Searching among crystals that contain fluorine for a chosen Debye temperature

Among 10 crystals that contain fluorine, a crystal with a Debye temperature of 329.54 K is sought, with a tolerance of 9.00 K. Each candidate is calculated in turn, using PBEsol in Quantum ESPRESSO 7.5. The following table lists the mean atomic mass, which is known for every candidate.

| candidate | structure | mean atomic mass (u) |
|---|---|---|
| NaScF4 | R-3m | 24.0 |
| RbZnF3 | cubic perovskite | 41.6 |
| SrZnNF | P4/nmm | 46.5 |
| K4H3F | Pm-3m | 22.3 |
| KLiF2 | P4/mmm | 21.0 |
| LiBiF6 | R-3 | 41.2 |
| NaAsF6 | R-3 | 26.5 |
| Na2HF | P4/mmm | 16.5 |
| LaCN2F | Cmcm | 39.6 |
| CsNa3F4 | Pm-3m | 34.7 |

Earlier results for crystals that contain fluorine point to a relation between mean atomic mass and Debye temperature. A higher mean atomic mass mostly comes with a lower Debye temperature. The search is guided by this relation. Beginning with CsNa3F4, the calculated Debye temperature is 292.07 K. A result that is too low calls for a lower mean atomic mass. The candidate NaAsF6 has 26.5 u. It yields 211.20 K. With NaAsF6, the search moved away from the target despite the rule of thumb. The mean atomic mass is only part of the picture. Being below the target, this calls for a candidate with a lower mean atomic mass. Na2HF, at 16.5 u, gives 485.93 K. A straight line through the last two points indicates a mean atomic mass of about 22.2 u, and K4H3F, whose mean atomic mass of 22.3 u is the nearest among the rest, returns 323.85 K. This value is within the tolerance. The search thus ends after four runs with this crystal.